Finding the strain along [1-100] under uniaxial stress that gives VMoS4 (P-6m2) the wanted volume per atom

Using PBE+D3(BJ) in VASP 6.6.1, we search for the strain along [1-100] under uniaxial stress that gives VMoS4 (P-6m2) a volume per atom of 17.08 Å³, within 0.02 Å³. Calculations were possible only at -1, 0, +1 and +2 %.

Our first run is at -1 %, and it comes out at 16.74 Å³. The value so far is too low. Since stretching a crystal usually gives it more volume, the next setting should lie on the side that corrects this, so we try +1 %, which gives 16.96 Å³. From the last two runs, a linear estimate gives about +2.1 %. We take the nearest available setting, +2 %, and obtain 17.07 Å³. The result is within the tolerance, so the search is complete after three runs in total.